**Locating a crystal of required width of the top valence band among crystals of space group I-4**

Which of 8 crystals of space group I-4 has a width of the top valence band of 1.04 eV, within 0.02 eV? The width of the top valence band is calculated with PBEsol in the unnamed plane-wave code, one candidate at a time.

Earlier calculations have already determined the volume per atom of each candidate. These values are listed here.

| candidate | volume per atom (Å³) |
|---|---|
| CdIn2Te4 | 34.5 |
| ZnCu2GeS4 | 18.2 |
| Al2CdS4 | 22.1 |
| BAsO4 | 11.5 |
| CdGa2Se4 | 25.2 |
| In2HgTe4 | 34.4 |
| AlPO4 | 15.7 |
| CdGa2Te4 | 31.4 |

The choice is guided by a trend seen in earlier results for crystals of space group I-4: where the volume per atom is larger, the width of the top valence band is mostly larger.

The search begins with ZnCu2GeS4, and the result is 0.99 eV. The last value is too low. Choosing a larger volume per atom leads to Al2CdS4, with a volume per atom of 22.1 Å³, which gives 0.46 eV. The rule of thumb fails for Al2CdS4, whose result moved away from the target. The volume per atom is a guide, not a complete description, and further candidates are needed. Since the value falls short of the target, we turn to a crystal with a larger volume per atom, CdIn2Te4 (34.5 Å³). Its result is 1.03 eV. Since this value is within the tolerance of the target, the crystal is the one sought, found after three runs.